### Choosing among crystals of three elements to match a set isotopically pure lattice thermal conductivity at 300 K

We want to find, among 12 crystals of three elements, one with an isotopically pure lattice thermal conductivity at 300 K of 22.48 W/(m K), give or take 2.00 W/(m K). Candidates are calculated one after another with PBEsol in VASP 6.6.1. We already have the Debye temperatures of all the candidates from earlier work:

```
candidate     structure  elastic Debye temperature (K)
ZnGa2O4          spinel                          556.9
Mg2SeS             P3m1                          281.0
ScAuSi     half-Heusler                          315.4
K2MgF4           I4/mmm                          421.1
KLaO2              R-3m                          355.6
MgZnTe2            P3m1                          194.2
RbBiSe2            R-3m                          191.2
Li2ZrN2           P-3m1                          790.9
Al3BAs4           P-43m                          422.5
Al2InP3            P3m1                          414.5
Al5As3P2            R3m                          428.7
ZnCd2S3            Imm2                          254.9
```

Previous results for crystals of three elements point to a trend: a higher Debye temperature mostly comes with a higher isotopically pure lattice thermal conductivity at 300 K. The search follows this trend.

The first candidate is ZnCd2S3, and its isotopically pure lattice thermal conductivity at 300 K comes out as 11.49 W/(m K). Too low, then, so we look for a higher Debye temperature and pick KLaO2 (355.6 K). The result is 4.82 W/(m K). The result for KLaO2 has moved away from the target, against the rule of thumb, so the Debye temperature is clearly not all that counts. The search continues. Since the value is too low, a crystal with a higher Debye temperature comes next. That is ZnGa2O4, at 556.9 K, and it yields 22.71 W/(m K). That makes this the crystal we were after, and the search is complete.